Searching crystals of two elements for a given density

Here's a search through 16 crystals of two elements for a density of 4.5 g/cm³ (tolerance 0.3 g/cm³). Each density is an LDA calculation in CP2K, done one candidate at a time.

For each candidate, the mean atomic mass is already available:

| candidate | structure | mean atomic mass (u) |
|---|---|---|
| GaGe11 | Cm | 72.4 |
| LaAs | zinc blende | 106.9 |
| NiCu | WC type | 61.1 |
| GaP | WC type | 50.3 |
| V3S2 | R32 | 43.4 |
| Hg2Ge | antifluorite | 157.9 |
| Si6O | P-31m | 26.4 |
| Mn2P | I4/mcm | 46.9 |
| SnO2 | P6_3mc | 50.2 |
| MoAs | P6_3/mmc | 85.4 |
| InSb | zinc blende | 118.3 |
| Si11Pb | P3m1 | 43.0 |
| CO2 | P4_12_12 | 14.7 |
| Al2Cu | P-3m1 | 39.2 |
| NiTe2 | P6_3/mmc | 104.6 |
| InP | rock salt | 72.9 |

What helps here is that, in earlier results for crystals of two elements, a higher mean atomic mass has mostly come with a higher density. So the mean atomic mass can guide which one to check.

The first calculation is for GaGe11. It gives 6.7 g/cm³. Since the result is above the target, I picked a crystal with a lower mean atomic mass, Al2Cu with 39.2 u, and got 4.7 g/cm³. It's within the tolerance, so this is the one. Total: two runs.